# Search over pressure for a target volume per atom in Al2GaInSbAs3 (Pm)

We look for the pressure that gives Al2GaInSbAs3 (Pm) a volume per atom of 25.25 Å³, to within 0.06 Å³, using PBEsol in VASP. The setup allows runs at 0, 1, 2 and 3 GPa and at no other settings.

We start at 0 GPa and get 25.63 Å³.

The value so far is too high. Since pressure lowers the volume per atom, the next run moves to 1 GPa, which gives 25.22 Å³. That lies close enough to 25.25 Å³, and the search ends after two runs.